For AlB3As4 (Imm2), the pressure is sought at which the lattice parameter c equals 5.6525 Å to within 0.0030 Å. The runs use GFN1-xTB in tblite. Calculations can be done at 0, 1.5, 3 and 4.5 GPa and at no other setting.

The search begins at 0 GPa, with a result of 5.6700 Å. It is known that pressure usually shortens the lattice parameters. With the current value too high, the search continues at 3 GPa, which yields 5.6333 Å.

A straight line through the two latest results crosses the target near 1.4 GPa. The closest available setting is 1.5 GPa, and it yields 5.6511 Å. The result lies close enough to 5.6525 Å, so the search stops after three runs.